## Finding the strain along [001] under uniaxial stress that gives Nb2WMoS8 (Cm) a target mean nearest-neighbour distance

Task: find the strain along [001] under uniaxial stress at which the mean nearest-neighbour distance of Nb2WMoS8 (Cm) reaches 2.3968 Å, within 0.0007 Å. Each run calculates the mean nearest-neighbour distance with LDA in SIESTA. Calculations can be run at -4.5, -3, -1.5 and 0 % and at no other settings.

At 0 %, the first calculation gives 2.4056 Å.

So far the value is too high. Given that stretching a crystal usually moves its atoms apart, -3 % is run next and produces 2.3968 Å.

The tolerance is met, which completes the search after two runs.